We searched 11 crystals that contain germanium for one with a density of 3.50 g/cm³, within 0.10 g/cm³, calculating the density of each candidate in turn with SevenNet-0+D3(BJ) in SevenNet. Before the search, the mean atomic mass of every candidate was already known. The values are listed here.

| candidate | structure | mean atomic mass (u) |
|---|---|---|
| TiPdGe | half-Heusler | 76 |
| In2SiGeO7 | Cm | 40 |
| Ge2CO2 | I-4m2 | 38 |
| Li2GeO3 | Cmc2_1 | 22 |
| SiGeN2O | P2_1 | 29 |
| CsGeI3 | cubic perovskite | 117 |
| Mg2SiGeO6 | R3 | 25 |
| Ge2H2O3 | R-3 | 28 |
| GeSnO4 | Pmmm | 43 |
| Sc2SiGeO7 | C2/m | 28 |
| Li2SiGeO5 | Cc | 22 |

For crystals that contain germanium, earlier results had shown that the mean atomic mass and the density mostly rose together, with a higher mean atomic mass giving a higher density. We relied on this when choosing.

We started with CsGeI3, which gave 4.79 g/cm³.

That was too high, so a crystal with a lower mean atomic mass came next: TiPdGe, whose mean atomic mass was 76 u. It gave 7.39 g/cm³.

With TiPdGe, the result moved away from the target although the rule of thumb suggested otherwise, so the mean atomic mass was not the only factor at work. The search continued. Because the last result was too high, Li2GeO3, with a lower mean atomic mass of 22 u, was calculated next and gave 3.49 g/cm³.

With this result close enough to 3.50 g/cm³, the search among the crystals was complete.